We ask what biaxial strain in the (110) plane brings the in-plane stress of Ag4Cl3F (P4/mmm) to -0.8 GPa, allowing a deviation of 0.1 GPa. The answer is sought through calculations with PBEsol in VASP 6.6.1. Only the settings -1, -0.5, +0.5 and +1 % are open to calculation, which means that the value in question has to be located within this fixed set.

A first calculation at +0.5 % yields 0.3 GPa.

It is known that more stretching needs more tensile stress. With the current value too high, this fixes the side on which the search must continue, and the run with -1 % returned -0.8 GPa. This meets the target -0.8 GPa within the tolerance, which concludes the search after two runs.